Task: find the biaxial strain in the (001) plane at which CsCl (CsCl type) has a strain normal to the plane of −0.300 % (tolerance 0.070 %). Method: PBEsol, in Quantum ESPRESSO. Restriction: the setting is limited to -1.5, -0.75, +0.75 and +1.5 %.

First result, at −1.5 %, is 0.778 %. The value is too high. Given that a crystal that is stretched in a plane usually gets thinner across it, the appropriate next setting is −0.75 %. The run with −0.75 % gives 0.374 %. The linear estimate is about +0.50 %, and the nearest setting available is +0.75 %. It gives −0.344 %. This is close enough to the target, and the search ends here after three runs.